The question was which of 14 crystals that contain germanium had a band gap of 1.5 eV, within 0.2 eV. The band gap was calculated for one candidate at a time with DD-RSH-CAM in VASP 6.6.1. Prior to these calculations, HSE06 had been used to relax the crystal structures. The following table lists the known mean atomic mass of each candidate.

<table>
<tr><th>candidate</th><th>structure</th><th>mean atomic mass (u)</th></tr>
<tr><td>GeO2</td><td>P4_12_12</td><td>34.9</td></tr>
<tr><td>Mg2SiGeAs4</td><td>I-4</td><td>56.1</td></tr>
<tr><td>ZnGeO3</td><td>R-3</td><td>37.2</td></tr>
<tr><td>In2Ge2O7</td><td>C2/m</td><td>44.3</td></tr>
<tr><td>SiGe</td><td>zinc blende</td><td>50.4</td></tr>
<tr><td>Li8GeSnO8</td><td>Amm2</td><td>20.8</td></tr>
<tr><td>Mg2GeSnO6</td><td>C2/m</td><td>33.6</td></tr>
<tr><td>Ca2GeO4</td><td>I4/mmm</td><td>31.0</td></tr>
<tr><td>MgGeO3</td><td>Cmcm</td><td>29.0</td></tr>
<tr><td>ZrGeO4</td><td>I4_1/a</td><td>38.0</td></tr>
<tr><td>CdGeP2</td><td>I-42d</td><td>61.7</td></tr>
<tr><td>GeS2</td><td>I-42d</td><td>45.6</td></tr>
<tr><td>GeC</td><td>zinc blende</td><td>42.3</td></tr>
<tr><td>TiGeO4</td><td>I-4m2</td><td>30.7</td></tr>
</table>

In selecting candidates, I relied on the trend found earlier for crystals that contain germanium: those with a higher mean atomic mass mostly showed a smaller band gap. Starting with ZnGeO3, the band gap was found to be 5.8 eV. As the result lay above the target, Mg2SiGeAs4 was taken next for its higher mean atomic mass of 56.1 u, and it gave 1.9 eV. A straight line through the last two results gave about 58.0 u for the mean atomic mass at the target. The candidate left closest to this was CdGeP2, at 61.7 u, and it gave 1.6 eV. The search therefore ended with this crystal, which came within the tolerance of the target.